For Na2Bi2SeS3 (Imm2), a volume per atom of 24.578 Å³ is wanted, within 0.040 Å³. The strain along [010] under uniaxial stress that gives it is found from PET-OMat-S calculations in UPET. Runs are possible only at -3.6, -2.4, -1.2 and 0 %.

A first run at 0 % gives 24.869 Å³. −1.2 % is chosen next. The reason is that the current value is too high and stretching a crystal usually gives it more volume. The run at −1.2 % gives 24.674 Å³.

The target is approached but not reached. A run further on, at −2.4 %, gives 24.471 Å³. No setting meets the tolerance. The target of 24.578 Å³ lies between the results of −2.4 % and −1.2 %, which are neighbours among the available settings. Neither result is close enough. The nearest is obtained with −1.2 %, at 24.674 Å³. A straight line between the two results reaches the target at about −1.8 %.